## Searching crystals that contain silver for a chosen density

Which of 12 crystals that contain silver has a density of 5.998 g/cm³, within 0.200 g/cm³? To find out, the density is calculated with SevenNet-l3i5 in SevenNet, one candidate at a time. What is known in advance is the mean atomic mass of each candidate, given in the following table.

| candidate | structure | mean atomic mass (u) |
|---|---|---|
| LaNb2AgO7 | I-4m2 | 49.51 |
| Al3GaAg4O8 | R-3m | 44.38 |
| Cu2AgSn | Heusler | 88.42 |
| GaAg6Sb | Pmm2 | 104.84 |
| In2CuAgSe4 | I-4 | 89.62 |
| NaAgO | half-Heusler | 48.95 |
| Rb2CrAgF6 | Fm-3m | 44.48 |
| AgIrRu2 | C2/m | 125.56 |
| Cu3Ag2 | R-3m | 81.28 |
| NiCuAg2Sn2 | Immm | 95.90 |
| LiY6Ag | P-6m2 | 81.03 |
| Fe2Co3Ag3 | P4mm | 76.51 |

A pattern from earlier results for crystals that contain silver helps here: those whose mean atomic mass is higher mostly have a density that is higher. Calculated first, Cu2AgSn yields a density of 9.066 g/cm³. The result lies above the target. We move to a crystal with a lower mean atomic mass, LaNb2AgO7 (49.51 u), and get 5.388 g/cm³. That is too low, so the next candidate should have a higher mean atomic mass: Fe2Co3Ag3, at 76.51 u. It gives 8.987 g/cm³. The search ends without a match. Going by the results so far and the rule that steered the search, the crystal sought should have a mean atomic mass between 49.51 u and 76.51 u, yet none of the untried candidates falls in that range. The closest result came from LaNb2AgO7, at 5.388 g/cm³.